The search is for one of 14 crystals that contain tin with a band gap of 3.08 eV, give or take 0.20 eV. Each candidate is calculated in turn with evGW0@r2SCAN in VASP. The atomic positions and cell shapes come from an earlier relaxation with HSE06. Here is the known mean atomic mass for each candidate:

```
candidate	structure	mean atomic mass (u)
SnO2	rutile	50
CdCu2SnSe2S2	C2	73
Sr2ZrSnO6	P4/mmm	48
SiSn	P6_3mc	73
CdCu2SnSe2S2	Fmm2	73
ZrSn3O8	Immm	48
BaSnPbO4	Cmc2_1	75
CdAg2SnTe3S	Cc	108
BaSrSnO4	Cmc2_1	58
Cu2ZnSnS4	I-4	55
Si3Sn3N8	Imm2	39
BaCaSn2O6	P4/mmm	51
ZnSnAs2	I-42d	83
BaSnO3	cubic perovskite	61
```

Earlier results for crystals that contain tin offer a useful guide: those with a higher mean atomic mass mostly have a smaller band gap.

1. Sr2ZrSnO6 goes first, and its band gap comes out at 4.95 eV.
2. That is too high, so the next pick has a higher mean atomic mass: CdCu2SnSe2S2 (C2), at 73 u. It gives 0.36 eV.
3. The linear estimate from the last two results is a mean atomic mass of about 58 u. That makes BaSrSnO4, with 58 u, the nearest remaining match, and it gives 4.98 eV.
4. A linear estimate from the last two results points to a mean atomic mass near 64 u. Of those still untested, BaSnO3 is closest at 61 u, and it comes out at 3.02 eV.

With this result, the search is over: this is the crystal we wanted, found after four runs.